# A target minimum direct gap among crystals of space group Pmm2

The search looks among 13 crystals of space group Pmm2 for one with a minimum direct gap of 0.62 eV, within 0.10 eV. Each candidate is calculated in turn with r2SCAN+D3(BJ) in VASP 6.6.1.

The table lists the candidates with their volume per atom. The values come from earlier calculations.

| candidate | volume per atom (Å³) |
|---|---|
| WMo3S8 | 17.89 |
| AlB7Sb8 | 24.24 |
| GaB5As6 | 14.83 |
| AlBN2 | 11.63 |
| ZnSn7O8 | 17.16 |
| AlBP2 | 19.88 |
| W2SeS3 | 18.62 |
| ZnSn5O6 | 17.12 |
| TaReMo2S8 | 17.94 |
| AlB3P4 | 17.94 |
| AlB3As4 | 20.19 |
| AlB3N4 | 10.33 |
| InB3PN3 | 12.37 |

In crystals of space group Pmm2, the volume per atom and the minimum direct gap mostly move in opposite directions, as earlier results show. Those with a larger volume per atom thus tend to have a smaller minimum direct gap. This guided the search.

The search begins with AlB7Sb8, which gives 0.31 eV. The result is too low. The next crystal, AlB3As4, has a smaller volume per atom of 20.19 Å³. It yields 0.46 eV. A linear estimate from the last two results gives a volume per atom of about 15.87 Å³. The closest remaining crystal is GaB5As6, at 14.83 Å³. Its result is 0.66 eV. GaB5As6 meets the target with 0.66 eV. The search took three runs.